## Finding the biaxial strain in the (001) plane that gives GaP (zinc blende) the wanted volume per atom

We're searching for the biaxial strain in the (001) plane that gives GaP (zinc blende) a volume per atom of 21.20 Å³, plus or minus 0.04 Å³, by running PBE in ABINIT 10.8.3 at several settings. We can only run the calculation at a fixed set of settings, namely -0.8, 0, +0.8 and +1.6 %.

The first run, at 0 %, gives 20.89 Å³. The current value is too low. It is known that stretching a crystal usually gives it more volume. Following that, the next setting is +1.6 %, with a result of 21.28 Å³. Somewhere between 0 % and +1.6 % the target must be reached, so we try +0.8 % next and get 21.09 Å³. Here we run out of settings. The target, 21.20 Å³, falls between the results for +0.8 % and +1.6 %, which sit next to each other in the list, yet both miss the tolerance. The nearest is +1.6 % with 21.28 Å³, and a linear estimate between them puts the target at roughly +1.26 %.